## Finding the thickness of a film with (001) faces at which La2SO6 (C2/c) reaches a target electron affinity

To find the thickness of a film with (001) faces that gives La2SO6 (C2/c) an electron affinity of 1.269 eV (within 0.009 eV), I ran a series of PBE calculations in VASP. Only the following settings can be run: 4, 8.1, 12.1 and 16.1 Å.

At 8.1 Å the result is 1.120 eV. This is too low. One run does not show which direction to move in, so the second run is at 4 Å, giving 1.273 eV. That falls within the tolerance around the target, which ends the search.